This section seeks, among 10 crystals of space group I4_1/amd, one whose band gap is 0.4 eV within 0.1 eV. Each candidate is calculated in turn with WC in FLEUR MaX-R8.1. The crystal structures had been relaxed beforehand with PBEsol.

Listed below is the mean atomic mass of each candidate, which is already known.

```json
[
  {"candidate": "GeO2", "mean atomic mass (u)": 34.88},
  {"candidate": "WMo", "mean atomic mass (u)": 139.90},
  {"candidate": "LiInSe2", "mean atomic mass (u)": 69.93},
  {"candidate": "ScAlN2", "mean atomic mass (u)": 24.99},
  {"candidate": "Al2N", "mean atomic mass (u)": 22.66},
  {"candidate": "NbCu", "mean atomic mass (u)": 78.23},
  {"candidate": "IrO2", "mean atomic mass (u)": 74.74},
  {"candidate": "SiO2", "mean atomic mass (u)": 20.03},
  {"candidate": "SnO2", "mean atomic mass (u)": 50.24},
  {"candidate": "SiGe2", "mean atomic mass (u)": 57.78}
]
```

Earlier results for crystals of space group I4_1/amd show that those with a higher mean atomic mass mostly have a smaller band gap. This guides the choice among the candidates.

With ScAlN2 as the first candidate, the result is 0.9 eV.

With the value too high, SnO2 follows, having a higher mean atomic mass of 50.24 u. It gives 1.5 eV.

The result for SnO2 moved away from the target, against the rule of thumb, so mean atomic mass is not all that counts. The search continues. To bring the value down, the next candidate is LiInSe2, whose mean atomic mass is higher at 69.93 u. The result is 0.3 eV.

Since the result is close enough to the target of 0.4 eV, this is the crystal sought, found after three runs.